# The transverse speed of sound of crystals of two elements and the choice of a candidate

Which of 10 crystals of two elements has a transverse speed of sound of 4.1 km/s, within 0.1 km/s? The transverse speed of sound is calculated with HSE06 in the unnamed plane-wave code for one candidate at a time. The candidates and their known mean atomic masses are as follows.

| candidate | mean atomic mass (u) |
|---|---|
| PbS (rock salt) | 120 |
| Ta3In (P4/mmm) | 164 |
| Al3Co2 (P-3m1) | 40 |
| NiGe2 (fluorite) | 68 |
| Al2Ru (Fddd) | 52 |
| MoP2 (C2/m) | 53 |
| NbMo3 (Fm-3m) | 95 |
| IrGe (Pnma) | 132 |
| Cu2Ir (CdI2 type) | 106 |
| Ti3N (P6_322) | 39 |

Among crystals of two elements, a higher mean atomic mass has mostly gone together with a lower transverse speed of sound in earlier results, and the choice of candidates follows this trend.

1. PbS is taken first, with a result of 2.1 km/s.
2. Too low a result calls for a lower mean atomic mass. The choice falls on Ti3N, whose mean atomic mass is 39 u, and it gives 4.2 km/s.

This crystal meets the target, and the search ends after two runs.